At which share of Sr replaced by Ba does the volume per atom of Sr3Ca3Hg4 (Amm2) come to 34.369 Å³, within 0.200 Å³? This is answered with calculations in MACE 0.3.16, using MACE-MPA-0. Runs can be carried out at 0, 33.3, 66.7 and 100 % and at no other settings.

The first setting tried is 0 %. The calculation gives 33.864 Å³. The first run was made at a setting at one end of the range, and its value was too low, so only settings on one side remain. The next run therefore uses 66.7 %, which gives 35.984 Å³.

Since the target lies between the results at 0 % and 66.7 %, the search moves to 33.3 %. This gives 34.808 Å³. The settings 0 % and 33.3 % are neighbours. The target of 34.369 Å³ lies between their results. Neither result is within the tolerance. The closer one comes from 33.3 %, with 34.808 Å³. A straight line between the two results reaches the target at about 18 %.